Using LDA in GPAW 26.7.0, we searched for the strain along [0001] under uniaxial stress that brings the mean nearest-neighbour distance of MoSiC2 (P3m1) to 1.928 Å, with a tolerance of 0.001 Å. The calculations could only be carried out at -1.5, 0, +1.5 and +3 %, so the answer has to be read from these settings.

At 0 %, the first calculation returned 1.914 Å. Since stretching a crystal usually moves its atoms apart, and the value found so far was too low, the search shifted to +1.5 %, where the result was 1.920 Å. The last two runs, joined by a straight line, point to about +3.5 %. At +3 %, the nearest setting we could use, the calculation gave 1.928 Å. The result matches the target of 1.928 Å within the tolerance, and with three runs made the search was finished.